### Finding a crystal with a chosen mean nearest-neighbour distance among crystals that contain magnesium

Candidates are calculated one after another until one has a mean nearest-neighbour distance of 2.78 Å, within 0.04 Å. The pool holds 9 crystals that contain magnesium. The method is SevenNet-0 in SevenNet 0.13.0. The candidates and their known mean atomic masses are listed below.

```
candidate           mean atomic mass (u)
Mg3ZnCdO5 (Cm)                        33
YMgIr (Imma)                         102
Mg2HfTiO6 (P4/mmm)                    37
MgSn3 (Cu3Au type)                    95
Mg3CdO4 (P2/m)                        31
MgZn2CdO4 (P-42m)                     41
MgZn3Se2S2 (P3m1)                     55
MgCuO2 (R-3m)                         30
MgPb4Te2Se3 (Cm)                     135
```

This search draws on earlier results for crystals that contain magnesium. In those, the mean nearest-neighbour distance was mostly larger when the mean atomic mass was higher. The next candidate is chosen accordingly.

1. The first candidate is MgZn2CdO4. Its mean nearest-neighbour distance comes out as 2.04 Å.
2. A result that is too low calls for a higher mean atomic mass. The candidate YMgIr has 102 u. It yields 2.80 Å.

This result meets the target of 2.78 Å. The search ends with this crystal.